Locating a chosen density of states near the Fermi level within crystals that contain titanium

The aim of this search is a density of states near the Fermi level of 1.08 states/eV per atom within 0.05 states/eV per atom among 16 crystals that contain titanium. The density of states near the Fermi level of each candidate was calculated individually with AM05 in VASP.

For reference, the candidates and their volume per atom, known from earlier calculations, are:

```
candidate            volume per atom (Å³)
TiNbAl2Cu4 (P4/mmm)                 13.49
TiAu (CsCl type)                    16.59
ZrTiWSi6 (P2)                       14.25
TiCoGe2 (Pmn2_1)                    13.90
Ti3Mn3Sn2 (P-6m2)                   15.31
TiTaCN (R3m)                        10.20
Ti3W5 (R32)                         15.81
Ti3Ag (I4/mmm)                      16.40
Ti3Ru4 (I4/mmm)                     14.13
TiAl (WC type)                      16.20
Ti2TaNbRu4 (Pmmm)                   14.72
TiN (rock salt)                      9.30
Ti2NbRu4W (Pmmm)                    14.45
Ti3Ir3Si2Ge (P-62m)                 14.54
TiSi (Cmmm)                         14.00
TiWC2 (R-3m)                         9.97
```

To choose among the candidates, I relied on earlier results for crystals that contain titanium: in these, the density of states near the Fermi level is mostly higher where the volume per atom is larger.

1. The first candidate is ZrTiWSi6, whose density of states near the Fermi level comes out as 0.26 states/eV per atom.
2. Since the result falls short of the target, the next candidate has a larger volume per atom. I took Ti3Ag (16.40 Å³) and obtained 1.47 states/eV per atom.
3. A linear estimate from the last two points gives a volume per atom of about 15.71 Å³, so I chose Ti3W5, whose volume per atom of 15.81 Å³ is the nearest among the remaining candidates. This gives 1.10 states/eV per atom.

The search therefore ends here, with this crystal as the one sought.